Among 10 crystals with the cubic perovskite structure that contain oxygen, the goal is a Debye temperature of 420.8 K, within 5.0 K. Candidates are calculated individually with MACE-MPA-0 using MACE. Here is the mean atomic mass of every candidate, which is already available.

```
candidate  mean atomic mass (u)
CaHfO3                    53.31
SrTaO3                    63.31
BaSiO3                    42.68
TiSnO3                    42.91
AlBiO3                    56.79
LiNbO3                    29.57
BaSnO3                    60.81
TiGeO3                    33.70
SrSnO3                    50.87
AlInO3                    37.96
```

In crystals with the cubic perovskite structure that contain oxygen, the mean atomic mass and Debye temperature have tended to move in opposite directions in earlier results: a higher mean atomic mass mostly means a lower Debye temperature. That guides the search. For the first calculation I took BaSiO3. The result is 592.1 K. That is too high, so the next candidate should have a higher mean atomic mass: SrTaO3, with 63.31 u. It gives 423.7 K. That is within tolerance, so this crystal is the answer to the search.